**How the share of Si replaced by Ge can be chosen to give Si3N4 (I-43d) a set mean nearest-neighbour distance**

For Si3N4 (I-43d), we look for the share of Si replaced by Ge that brings the mean nearest-neighbour distance to 1.837 Å, allowing a deviation of 0.005 Å, and we do so by running PET-OMAD-S+D3(BJ) calculations in UPET. In answering this, we are restricted to the settings at which a run can be made, namely 0, 16.7, 66.7, 83.3 and 100 %.

The first run, at 83.3 %, gives 1.799 Å. This is too low, and a single run does not tell us which way to move, so we make a second run at 16.7 %. It gives 1.743 Å.

Since the last step took us away from the target, we try 100 %, on the opposite side, where the calculation gives 1.840 Å. The result therefore lies close enough to the target of 1.837 Å, and we stop after three runs. Between the runs, interpolation puts the point of exactly 1.837 Å near 98.8 %.